We are looking for a crystal among 13 crystals that contain cadmium whose formation energy is −0.61 eV/atom, give or take 0.07 eV/atom. Each candidate is calculated separately with PBEsol in VASP.

From earlier calculations we already know the mean nearest-neighbour distance of every candidate. The values are collected here:

<table>
<tr><th>candidate</th><th>mean nearest-neighbour distance (Å)</th></tr>
<tr><td>Cd3Bi2 (Pn-3m)</td><td>2.984</td></tr>
<tr><td>Zn3CdO4 (Amm2)</td><td>1.983</td></tr>
<tr><td>ZnCdTe2 (I4/mcm)</td><td>2.936</td></tr>
<tr><td>ScAlCdPt (F-43m)</td><td>2.823</td></tr>
<tr><td>Sc2CdO4 (spinel)</td><td>2.124</td></tr>
<tr><td>CdS (P6_3mc)</td><td>2.525</td></tr>
<tr><td>CdSnBi2 (I-42d)</td><td>2.888</td></tr>
<tr><td>ScCdSbS4 (I-4)</td><td>2.480</td></tr>
<tr><td>K2CdHgCl6 (P4/mmm)</td><td>2.794</td></tr>
<tr><td>SrCdAsCl (Pmm2)</td><td>2.870</td></tr>
<tr><td>CdCu (P4/mmm)</td><td>2.719</td></tr>
<tr><td>MgZnCd2O4 (Amm2)</td><td>2.034</td></tr>
<tr><td>Mg5CdSe6 (P3m1)</td><td>2.578</td></tr>
</table>

The choice is guided by what earlier results show for crystals that contain cadmium: where the mean nearest-neighbour distance is larger, the formation energy is mostly higher as well.

Our first candidate, Zn3CdO4, gives a formation energy of −1.32 eV/atom. The value is below the target, so we go to a larger mean nearest-neighbour distance. Sc2CdO4, with 2.124 Å, gives −2.92 eV/atom. The result for Sc2CdO4 breaks the rule of thumb, a reminder that the mean nearest-neighbour distance is not the only factor. The search continues. To bring the result up, we choose Cd3Bi2, whose mean nearest-neighbour distance of 2.984 Å is larger. Its result is 0.22 eV/atom. Fitting a straight line to the last two results gives a mean nearest-neighbour distance of about 2.757 Å. The best match left is K2CdHgCl6 (2.794 Å), which comes out at −1.29 eV/atom. The last two results give a linear estimate of about 2.880 Å for the mean nearest-neighbour distance. Of the crystals still left, CdSnBi2 is closest at 2.888 Å. Its result is 0.11 eV/atom. From a straight line through the last two results, the target should sit at a mean nearest-neighbour distance of about 2.840 Å. ScAlCdPt, with 2.823 Å, is the nearest remaining candidate and gives −0.56 eV/atom. This is the crystal we were looking for, so the search stops here.